**Screening films with (001) faces for electron affinity**

The aim is a crystal among 12 films with (001) faces whose electron affinity is 3.458 eV, within 0.100 eV. The electron affinity is obtained with PBE in the unnamed plane-wave code for one candidate after another.

Below is the mean nearest-neighbour distance of each candidate, taken from earlier calculations.

| candidate | crystal structure | film | mean nearest-neighbour distance (Å) |
|---|---|---|---|
| RbCl(001) | rock salt | 10.0 Å | 3.322 |
| In2WO6(001) | P4_2/mnm | 19.3 Å | 1.981 |
| SiGeN2O(001) | P2_1 | 9.7 Å | 1.709 |
| WPbO4(001) | I4_1/a | 12.3 Å | 1.923 |
| HfO2(001) | P2_1/c | 13.2 Å | 2.029 |
| SiO2(001) | rutile | 4.0 Å | 1.665 |
| YSc2N3(001) | Cmcm | 4.7 Å | 2.140 |
| Al2O3(001) | C2/m | 11.0 Å | 1.778 |
| CO2(001) | P4_12_12 | 8.5 Å | 1.332 |
| PbS(001) | rock salt | 18.1 Å | 2.788 |
| Zr3HfO8(001) | Immm | 6.9 Å | 2.006 |
| GeSnO4(001) | P2_1/c | 7.7 Å | 1.866 |

Earlier results for films with (001) faces show that those with a larger mean nearest-neighbour distance mostly have a smaller electron affinity. This trend guided the choice of candidates.

The first candidate is RbCl(001), with an electron affinity of 1.314 eV. Since the value is below the target, YSc2N3(001) is chosen for its smaller mean nearest-neighbour distance of 2.140 Å. Its result is 2.393 eV. With the value too low, the next candidate is SiO2(001), with a smaller mean nearest-neighbour distance (1.665 Å). It yields 5.050 eV. The last two results, joined by a straight line, point to a mean nearest-neighbour distance of about 1.950 Å. WPbO4(001), at 1.923 Å, is the closest left and gives 3.971 eV. A straight line through the last two results puts the target at a mean nearest-neighbour distance of about 2.046 Å. HfO2(001) comes nearest among those left, at 2.029 Å, and gives 3.232 eV. Too low, so the search moves to a smaller mean nearest-neighbour distance. In2WO6(001), with 1.981 Å, gives 3.464 eV. This crystal meets the target of 3.458 eV, so the search stops here.